The aim is to find the biaxial strain in the (0001) plane at which the band gap of MgZnTe2 (P3m1) equals 1.42 eV to within 0.01 eV. Calculations were performed with PBEsol in Quantum ESPRESSO 7.5. Calculations are available only at -2.4, -1.2, 0, +1.2 and +2.4 %.

The search starts at 0 %, with a result of 1.38 eV. The value is too low. To determine the direction of change, a second run at +1.2 % was made, which gives 1.32 eV.

Drawing a straight line through the last two points places the target at about -0.8 %. The run at -1.2 %, the nearest available setting, gives 1.42 eV. This value lies within the tolerance of the target, and the search stops here.